The task: find the biaxial strain in the (11-20) plane that gives Ti3Co7Mo3 (R3m) an in-plane stress of 3.027 GPa, within 0.700 GPa. We calculate with PBEsol in the unnamed code. We restrict the search to the settings we can compute, which are -1.5, -0.75, +0.75 and +1.5 %.

We start at −0.75 %. The result is −3.567 GPa.

Our current result is too low. Because more stretching needs more tensile stress, we choose +0.75 % next. That run gives 3.321 GPa.

That is close enough to 3.027 GPa, and we stop here after two runs.

We interpolate between the runs. Exactly 3.027 GPa comes at about +0.686 %.